# Finding the biaxial strain in the (0001) plane for a target band gap in MgCd2Te3 (P3m1)

The task is to find the biaxial strain in the (0001) plane that gives MgCd2Te3 (P3m1) a band gap of 2.142 eV. The result may differ from the target by 0.005 eV. Each run uses mBJ in VASP. The geometries come from an earlier relaxation with PBEsol, a separate method. Runs can be carried out at -1, 0, +1 and +2 % and at no other settings.

We begin with a run at +2 %. This gives 1.975 eV. The first run was made at a setting at one end of the range, and its value was too low, so only settings on one side remain. The next run therefore uses +1 %, which gives 2.094 eV. The direction was right, but the step was too short. We go further, to 0 %. This gives 2.126 eV. The value moved toward the target without reaching it. The search continues in the same direction at -1 %. It yields 2.139 eV. The result lies within the tolerance. The search took four runs in total.